We sought the crystal among 11 crystals of space group P6_3/mmc that contain oxygen whose density is 5.0 g/cm³, within 0.1 g/cm³. The density was calculated for one candidate at a time with MACE-MPA-0+D3(BJ) in MACE. For all candidates, the mean atomic mass is known in advance, as listed below.

```
candidate,mean atomic mass (u)
ScInO3,41.6
GaCuO2,41.3
LiNbO2,33.0
GeO2,34.9
K2Pb3C3O9F2,48.3
ScGaO3,32.5
LuGaO3,58.5
BaMnO3,48.1
Na2CO3,17.7
SrMnO3,38.1
ScAlO3,24.0
```

For crystals of space group P6_3/mmc that contain oxygen, earlier results indicate that the density is mostly higher where the mean atomic mass is higher. The choice of candidates follows this trend. We started with ScInO3, which gave 5.3 g/cm³. With the result above the target, we turned to SrMnO3, whose mean atomic mass of 38.1 u is lower. It yielded 5.1 g/cm³. It is therefore the crystal that was looked for. The search required two runs.